At which biaxial strain in the (001) plane does the volume per atom of C (diamond) reach 5.77 Å³ within 0.01 Å³? Determined by calculations with Tersoff in LAMMPS. Calculations can be run at -0.5, 0, +0.5 and +1 % and at no other settings.

First run at +0.5 % gives 5.72 Å³. Current value: too low. Because stretching a crystal usually gives it more volume, the search moves to +1 % and obtains 5.77 Å³. That matches 5.77 Å³ within tolerance, and the search stops here, after two runs.